Target ionisation energy within films that contain oxygen

The task is to find, among 13 films that contain oxygen, one whose ionisation energy is 8.2 eV within 0.1 eV. Calculations use LDA in CP2K, one crystal at a time. All crystal structures had first been relaxed with HSE06.

Known band gap of the candidates, from earlier calculations, is listed below.

| candidate | crystal structure | film | band gap (eV) |
|---|---|---|---|
| ScVO4(001) | I4_1/a | 5.3 Å | 3.00 |
| SnPb3O6(11-20) | R-3 | 11.9 Å | 0.88 |
| MgVO3(010) | Cmcm | 15.2 Å | 0.47 |
| LaBiO4(001) | C2/c | 8.3 Å | 0.79 |
| Bi2SeO6(110) | Ccce | 10.7 Å | 2.61 |
| Y2ZnNiO6(11-20) | R-3 | 5.4 Å | 0.39 |
| Bi2SO2(100) | Pnnm | 3.8 Å | 1.43 |
| MgNiO3(0001) | R-3 | 4.5 Å | 1.25 |
| SnO2(110) | Pbcn | 3.7 Å | 1.54 |
| Mg2ZnCdO4(11-20) | P3m1 | 5.0 Å | 1.53 |
| Zn2GaNO2(100) | Cmc2_1 | 9.6 Å | 1.45 |
| ZnAlNO(100) | Pca2_1 | 5.5 Å | 2.10 |
| InBiO3(11-20) | R3c | 11.7 Å | 2.35 |

Earlier results show a pattern for films that contain oxygen. Those with a larger band gap mostly also have a higher ionisation energy, which guides the next pick. For Y2ZnNiO6(11-20), the first candidate, the result is 6.4 eV. The result falls short, so the search moves to a larger band gap: Mg2ZnCdO4(11-20) (1.53 eV) yields 5.7 eV. The rule of thumb fails for Mg2ZnCdO4(11-20), whose result moved off target. Since band gap is not all that counts, more candidates follow. To bring the value up, ScVO4(001) follows, whose band gap of 3.00 eV is larger. Result: 8.2 eV. The match to 8.2 eV identifies this crystal as the one sought. Three runs were made in all.